This section identifies which of 11 crystals that contain thallium has an effective hole mass of 0.27 mₑ, within 0.04 mₑ. The effective hole mass is calculated for one candidate at a time with r2SCAN in VASP. The calculations start from structures that had already been relaxed with PBEsol.

From earlier calculations, the candidates have the following values of band gap.

| candidate | band gap (eV) |
|---|---|
| Tl3SbS3 (R3m) | 1.49 |
| In2TlP3 (P3m1) | 0.31 |
| Ga2Tl2SeS3 (Pma2) | 0.85 |
| Cs2InTlH6 (Fm-3m) | 0.39 |
| LiTl2BiCl6 (P4/mmm) | 1.91 |
| KMnTlF4 (I4mm) | 1.71 |
| LiInTl2Cl6 (P4/mmm) | 2.13 |
| TlBiTeSe (R3m) | 0.43 |
| Tl2HgSiTe4 (I-42m) | 0.46 |
| Ga2Tl2TeSeS2 (Pma2) | 0.66 |
| Ga2Tl2Te3Se (Pma2) | 0.40 |

For crystals that contain thallium, previous results show a larger effective hole mass in most cases where the band gap is larger. This relation directs the search.

1. For the first candidate, LiInTl2Cl6, the calculation gives 1.17 mₑ.
2. This is too high, so a crystal with a smaller band gap is taken next: Tl2HgSiTe4, whose band gap is 0.46 eV. It gives 0.42 mₑ.
3. A result above the target calls for a crystal with a smaller band gap. The next candidate, In2TlP3 (0.31 eV), gives 0.07 mₑ.
4. A straight line through the last two results places the target at a band gap of about 0.40 eV. Of the remaining candidates, Ga2Tl2Te3Se comes closest (0.40 eV) and gives 0.40 mₑ.
5. As the result exceeds the target, the next candidate has a smaller band gap. This is Cs2InTlH6, at 0.39 eV, which gives 0.24 mₑ.

This crystal is therefore the one sought, and the search ends.